This brief searches 12 crystals that contain calcium for a density of 3.7 g/cm³ within 0.1 g/cm³. Candidates are calculated one by one with rigid-ion Morse in LAMMPS.

Listed below is the mean atomic mass of each candidate, known beforehand.

| candidate | structure | mean atomic mass (u) |
|---|---|---|
| Ca5ZnO6 | P-6m2 | 30.15 |
| CaZnO2 | P-6m2 | 34.36 |
| BaCaSn2O6 | P4mm | 51.08 |
| CaTiO3 | Pnma | 27.19 |
| CaZrO3 | Cm | 35.86 |
| Ca4ZnO5 | I4/m | 30.57 |
| CaTiO3 | Cmcm | 27.19 |
| CaZnO2 | R-3m | 34.36 |
| CaSnO3 | Pnma | 41.36 |
| CaZrO3 | R-3 | 35.86 |
| CaCoSi2O6 | C2/c | 25.12 |
| Ca3ZnO4 | P-6m2 | 31.20 |

Earlier results suggest that, within crystals that contain calcium, the density is mostly higher where the mean atomic mass is higher. This informs the next choice. Candidate one is CaZnO2 (R-3m): 5.1 g/cm³. As the value is above the target, CaCoSi2O6 is chosen next for its lower mean atomic mass of 25.12 u. It yields 3.7 g/cm³. The search ends with this crystal, which meets the target after two runs.